### Determination of the biaxial strain in the (0001) plane at which AlIn3O6 (R3) attains a prescribed band gap

For AlIn3O6 (R3), the biaxial strain in the (0001) plane is sought at which the band gap amounts to 1.93 eV, with a tolerance of 0.01 eV. Calculations with PBE+D2 in Quantum ESPRESSO 7.5 serve to find it. The crystal structures had been relaxed beforehand with PBEsol. The settings open to calculation are restricted to -3.6, -2.4, -1.2 and 0 %.

The starting point is 0 %, for which 1.83 eV is found. A value that is too low was obtained in the first run, which used the end point of the range of settings. The remaining settings all lie on one side of it, and −1.2 % is taken next. It gives 1.94 eV.

Since this falls within the tolerance, the search is complete, two runs having been made. The setting at which exactly 1.93 eV would be reached is estimated by interpolation between the runs as about −1.09 %.